We go through 10 crystals of space group P6_3/mmc one at a time, computing the elastic constant C44 with EAM in LAMMPS 22 Jul 2025, until one lands within 1 GPa of 19 GPa. Earlier calculations supply the volume per atom of the candidates. They appear in the following table.

```
candidate  volume per atom (Å³)
MgAlAu2                    19.3
TiAg3                      17.4
Mg                         22.7
Ag3Pt                      16.1
Ag                         17.2
Pd                         14.8
Ni2Mo                      12.8
Au                         17.0
Ni2Pd                      12.9
CoCu3                      11.8
```

For crystals of space group P6_3/mmc, earlier results link a larger volume per atom to a lower elastic constant C44 in most cases. That guides which candidate comes next. Ni2Mo goes first, with an elastic constant C44 of 47 GPa. We need a lower value and turn to MgAlAu2, with a larger volume per atom of 19.3 Å³. It returns 19 GPa. That matches 19 GPa, and the search ends with this crystal after two runs.